Problem: which of 11 tin-doped crystals has a substitution energy of 5.38 eV, within 0.20 eV? The substitution energy is calculated for one candidate at a time with PET-OMat-S in UPET. For each candidate, the distance to the site's neighbours from earlier calculations is listed here.

```
candidate   crystal structure                                                                defect  mean distance to neighbours (Å)
AlGaInP3                 P3m1                                            Sn-doped, cell of 24 atoms                             2.53
YScInN3                  P3m1                                            Sn-doped, cell of 24 atoms                             2.33
GaBO3                    R-3c                                            Sn-doped, cell of 40 atoms                             1.95
AlAs              zinc blende                                            Sn-doped, cell of 32 atoms                             2.62
GaInAg2Te4                I-4                                            Sn-doped, cell of 40 atoms                             2.88
AlInS3                    R32                                            Sn-doped, cell of 30 atoms                             2.66
MnPtSb           half-Heusler                                            Sn-doped, cell of 24 atoms                             2.71
Al4CoNi3                Im-3m                                            Sn-doped, cell of 32 atoms                             2.58
ScAl3C3              P6_3/mmc                                            Sn-doped, cell of 42 atoms                             2.19
VCoSi            half-Heusler                                            Sn-doped, cell of 24 atoms                             2.46
GaIn3P4                  Amm2  Sn-doped, −0.75% biaxial strain in the (001) plane, cell of 32 atoms                             2.56
```

Since earlier results for tin-doped crystals show that a larger distance to the site's neighbours mostly comes with a lower substitution energy, the distance to the site's neighbours serves as a guide.

We begin with Sn-doped GaInAg2Te4 and obtain 0.73 eV. To bring the value up, the next candidate has a smaller distance to the site's neighbours: Sn-doped YScInN3 (2.33 Å). It returns 5.00 eV. By a straight line through the two latest results, the target lies near a distance to the site's neighbours of 2.28 Å. Trying Sn-doped ScAl3C3 (2.19 Å) gives 2.59 eV. For Sn-doped ScAl3C3, the outcome runs against the tendency, so distance to the site's neighbours does not account for everything. The search goes on. As the value falls short of the target, the next candidate should have a smaller distance to the site's neighbours. This is Sn-doped GaBO3, at 1.95 Å, which gives 5.49 eV. So Sn-doped GaBO3 is the answer, with 5.49 eV, found after four runs.